Target: a density of 3.96 g/cm³ for MgS (rock salt), to within 0.09 g/cm³, by varying the share of Mg replaced by Ba. Calculations were done with PBEsol in Quantum ESPRESSO. We can carry out calculations at 0, 25, 50, 75 and 100 %, and at no other settings.

At 25 % the result is 3.14 g/cm³. The value lies below the target, so a second point at 0 % was calculated to fix the direction. It gives 2.69 g/cm³. A straight line through the last two runs reaches the target at about 71 %. The nearest available setting is 75 %, which gives 4.00 g/cm³. With 4.00 g/cm³ at 75 %, the target of 3.96 g/cm³ is met after three runs.